Choice of biaxial strain in the (001) plane for a target volume per atom of Si2Ge3Sn (I-4m2)

We search for the biaxial strain in the (001) plane that brings the volume per atom of Si2Ge3Sn (I-4m2) to 23.89 Å³, within 0.04 Å³, using PBEsol calculations in GPAW 26.7.0. The available settings are limited to -1.5, -0.75, 0, +0.75 and +1.5 %.

A first run at +1.5 % gives 23.98 Å³.

Because stretching a crystal usually gives it more volume, a value that is too high points to the next setting, +0.75 %. It gives 23.78 Å³. No available setting reaches the target of 23.89 Å³ within tolerance. The results for the neighbouring settings +0.75 % and +1.5 % bracket it, but neither is close enough. The closest is +1.5 %, with 23.98 Å³, and a straight line between the two results reaches the target at about +1.16 %.